**Search for a prescribed density among crystals that contain yttrium**

Using VASP with PBE, we screen 13 crystals that contain yttrium one by one for a density of 6.160 g/cm³ within 0.100 g/cm³. Already known for all candidates is the mean atomic mass, shown below.

```
candidate	structure	mean atomic mass (u)
Y4AlGa3N8	Pm	44.0
YTaNbAlO8	P2	43.1
YMgTl	P-62m	105.9
YScAl2N4	Pmm2	30.5
YFe2ReSi2	Cmmm	73.8
YAl2BN4	P3m1	26.2
YSc2In2N5	R3m	47.8
YSc6N7	R-3m	32.6
Y2SiGeO7	Cm	35.5
SmYCuO4	I4mm	52.4
YMg	CsCl type	56.6
Y2InN3	Immm	55.8
YNbCd2O6	Cc	50.3
```

Earlier results show that crystals that contain yttrium with a higher mean atomic mass mostly have a higher density. The selection follows this trend. First, YFe2ReSi2 is calculated: 8.186 g/cm³. This is too high, so a crystal with a lower mean atomic mass follows: YTaNbAlO8 (43.1 u), giving 6.092 g/cm³. This crystal meets the target of 6.160 g/cm³, ending the search after two runs.